## How the thickness of a film with (001) faces controls the mean nearest-neighbour distance of PtSi (Pnma)

Calculations with PET-OMat-S in UPET 0.3.1 are used to find a thickness of a film with (001) faces for PtSi (Pnma). At that setting, the mean nearest-neighbour distance should equal 2.4317 Å within 0.0002 Å. Only the settings 6, 9, 12 and 14.9 Å can be computed. Values between them are not available.

At 12 Å, the starting point, the value is 2.4321 Å. The value is too high, but one run gives no direction. A further run at 6 Å is needed. It yields 2.4456 Å.

The direction was wrong. We reverse and try 14.9 Å, which yields 2.4316 Å. This meets the target. At 14.9 Å, the value is 2.4316 Å, close enough to 2.4317 Å. The search took three runs.